# Adjusting the biaxial strain in its plane to obtain a target minimum direct gap for CdSnSeS (single layer)

To locate the biaxial strain in its plane giving a minimum direct gap of 0.96 eV (within 0.02 eV) for CdSnSeS (single layer), a series of SCAN calculations was run in VASP. All crystal structures had been relaxed with PBEsol before these calculations. The grid of settings comprised -1.6, -0.8, 0, +0.8 and +1.6 % only.

Starting at 0 %, we obtained 0.85 eV.

Since the value was below the target and one run gave no indication of direction, a second calculation was performed at -0.8 %, yielding 0.73 eV.

A linear estimate from the last two runs placed the target near +0.73 %, so the next run was made at +0.8 %, the closest available setting. It gave 0.96 eV.

This lay close enough to the target of 0.96 eV, and the search stopped after three runs.